This section searches 13 crystals of space group Pmm2 for a formation energy of −0.3028 eV/atom, with a tolerance of 0.0600 eV/atom. The calculations use PBEsol in VASP and proceed candidate by candidate. Earlier calculations give the mean nearest-neighbour distance of every candidate. These values are collected in the following table.

```
candidate,mean nearest-neighbour distance (Å)
VCuSeO,2.0428
Ag3Pd3Sn2,2.8393
Cu3Pd3Sn2,2.7036
In2AgAu4Sn,2.7913
TlW2BiO6,2.1065
TaWMo4P6,2.4432
CuAg5Sn2,2.8652
Al2SnPbO6,1.9419
In4SbAs2P,2.6174
Ta5Nb,2.6895
TiPbBi2O6,2.0657
Al2In2Sb3As,2.6504
Mo2AsC,2.3240
```

In earlier results for crystals of space group Pmm2, the mean nearest-neighbour distance and the formation energy mostly rise together, so a larger mean nearest-neighbour distance points to a higher formation energy. This rule informs the choice.

1. The search starts with TlW2BiO6. The result is −1.4963 eV/atom.
2. The result falls short of the target. We therefore turn to Cu3Pd3Sn2, whose mean nearest-neighbour distance of 2.7036 Å is larger. Its value is −0.2978 eV/atom.

This value is close enough to the target of −0.3028 eV/atom. The search among the crystals ends here.